We want to find the biaxial strain in the (0001) plane at which Al2GaAs3 (P3m1) has a density of 4.13 g/cm³, allowing 0.02 g/cm³ either way. Each run is a calculation with r2SCAN in GPAW. Runs are available at -2.4, -1.2, 0, +1.2 and +2.4 % and at no other settings.

Our starting point is −2.4 %, which gives 4.36 g/cm³. The value so far is too high. We know that stretching a crystal usually lowers its density, so the next setting to try is 0 %. It gives 4.21 g/cm³. A linear estimate from the last two runs points to about +1.3 %. The nearest setting available is +1.2 %, and there the result is 4.13 g/cm³. That result is close enough to 4.13 g/cm³, and we can stop.

It helps to collect all the runs in one place, so the table below gives them in the order they were made.

| strain (%) | density (g/cm³) |
|---|---|
| −2.4 | 4.36 |
| 0 | 4.21 |
| 1.2 | 4.13 |